This section searches 11 crystals of space group R-3m for one whose Young's modulus is 322.2 GPa, within 6.0 GPa. Each candidate is calculated in turn with SevenNet-0 in SevenNet.

The following table lists the volume per atom of each candidate, taken from earlier calculations.

```
candidate  volume per atom (Å³)
NaBiF4                    15.59
GdSiO                     17.64
Eu2SeO                    22.32
Pb7Se3S4                  28.37
BaPbBr2F2                 29.37
TaCo2Ni                   12.12
Hf4WC5                    12.07
CsNaF2                    20.15
Zr2SeN                    16.30
LaY4P5                    23.76
Fe3Co3S8                  14.81
```

Since earlier results for crystals of space group R-3m show that those with a larger volume per atom mostly have a lower Young's modulus, the volume per atom of each candidate offered a guide to where its Young's modulus would lie.

Starting with Eu2SeO, the calculation gives 57.1 GPa. The result is too low. Turning to a smaller volume per atom, the next candidate is Hf4WC5 (12.07 Å³), which gives 319.2 GPa. This crystal is the one that was looked for, and the search ends after two runs.